## Looking through crystals of space group P1 for a crystal with a given band gap

Which of 14 crystals of space group P1 has a band gap of 5.51 eV, within 0.20 eV? We calculate the band gap one candidate at a time with PBE in GPAW 26.7.0. The crystal structures were relaxed beforehand with PBEsol.

For every candidate, the mean atomic mass is already known and listed here.

| candidate | mean atomic mass (u) |
|---|---|
| Si4Ge4SnPb3 | 95.26 |
| TaNbTeSe7 | 95.43 |
| AuPtGe2Sn6 | 124.96 |
| Y2AlGa3N6 | 41.50 |
| Na2Ga2SiGe3O12 | 31.17 |
| Fe4Sb3AsS4 | 65.99 |
| GeCO4 | 24.77 |
| MgZn2SnO4 | 42.22 |
| Mg4HfSi2SnN8 | 35.17 |
| Cd4Si2GeSnN8 | 50.58 |
| AlGaIn2Te6 | 109.19 |
| BPO4 | 17.63 |
| AlGa6InO12 | 37.61 |
| Al2GaInSb4 | 90.69 |

In earlier results for crystals of space group P1, mean atomic mass and band gap mostly move in opposite directions: a higher mean atomic mass tends to mean a smaller band gap.

First up is Y2AlGa3N6. Its band gap is 2.50 eV.

Since the result is below the target, we pick a crystal with a lower mean atomic mass, namely BPO4 (17.63 u). It gives 5.58 eV.

That lies close enough to 5.51 eV, so this is the crystal the search was meant to find.